The question addressed by these PET-OMAD-S calculations in UPET is at which pressure the density of Si7C5 (P3m1) equals 3.068 g/cm³, within a tolerance of 0.005 g/cm³. Runs can be performed at 0, 1.5, 3, 4.5 and 6 GPa, and at no settings in between.

A first calculation at 0 GPa returns 3.052 g/cm³. At this point the result is too low. It is known that pressure raises the density. This points the search toward 3 GPa, where the value is 3.105 g/cm³. From the last two runs, a linear estimate puts the target at about 0.9 GPa. The closest setting available is 1.5 GPa, and there the result is 3.079 g/cm³. Both neighbouring settings, 0 GPa and 1.5 GPa, miss the tolerance, although the target of 3.068 g/cm³ lies between their results. The search therefore reports 1.5 GPa as the closest, with 3.079 g/cm³. Interpolating linearly between the two results gives an estimate of about 0.9 GPa.